## Screening crystals that contain tantalum for a desired volume per atom

Which of 12 crystals that contain tantalum has a volume per atom of 15.55 Å³, within 0.20 Å³? The volume per atom is calculated with MACE-MPA-0 in MACE 0.3.16, one candidate at a time. Each candidate's mean atomic mass is known beforehand and given in the table.

| candidate | structure | mean atomic mass (u) |
|---|---|---|
| RbKTa2O6 | Amm2 | 58 |
| Ta2VAl9 | Fmmm | 55 |
| Ta3NbO8 | Cm | 64 |
| Ta4Al11Ni | C222 | 67 |
| TaNbSe5 | P2/m | 96 |
| TaPdGe | P-62m | 120 |
| TaNb2AlCo8 | Cm | 72 |
| TaNbP2 | Imm2 | 84 |
| Ta3Nb3C2S4 | P-3m1 | 81 |
| Li16Ta2P8O | R-3 | 27 |
| TaNb2CrN4 | R-3m | 59 |
| ZrTaSi | Pnma | 100 |

Previous calculations on crystals that contain tantalum show a tendency for the volume per atom to be larger when the mean atomic mass is higher, and this informs the selection.

The calculation for ZrTaSi, the first candidate, gives a volume per atom of 17.86 Å³.

The value lies above the target. The next candidate has a lower mean atomic mass: TaNbP2, at 84 u, which gives 15.48 Å³.

With the target at 15.55 Å³, this result is close enough, and the search concludes with this crystal.